Target mean nearest-neighbour distance in crystals that contain copper: a candidate search

A mean nearest-neighbour distance of 1.9413 Å, with a tolerance of 0.0400 Å, is to be found among 13 crystals that contain copper. Each candidate is calculated separately with PET-MAD-S 1.6 in UPET.

The known values of mean atomic mass for all candidates are given in the following table.

```
candidate,structure,mean atomic mass (u)
YTaCu2Si4,P4mm,64
ZrCdCu2Te4,Aem2,105
Cs2AlCuI6,Fm-3m,112
CuIr2,I4/mcm,149
GaCu,P4/mmm,67
Al8Cu2PtIr,P422,61
ZrAlCu,Imma,61
CuAgSb2S4,Pmn2_1,68
CuSi2N3,Cmc2_1,27
GaCu6Sn,Pmm2,71
ZrCuH6,R-3m,20
CuO,wurtzite,40
Cu2HgGeTe4,Aem2,114
```

For crystals that contain copper, earlier results show that a higher mean atomic mass mostly goes with a larger mean nearest-neighbour distance. This was used to guide the choice.

CuIr2 was calculated first and gives 2.4145 Å. As the result is above the target, ZrCdCu2Te4 was chosen next for its lower mean atomic mass (105 u). This gives 2.6170 Å. With ZrCdCu2Te4, the value moved away from the target, which the rule of thumb did not predict. Mean atomic mass therefore does not account for everything, and more candidates are tried. As the result is above the target, CuO was chosen next for its lower mean atomic mass (40 u). This gives 1.9293 Å. This is therefore the crystal that was being looked for, with the target of 1.9413 Å met within tolerance.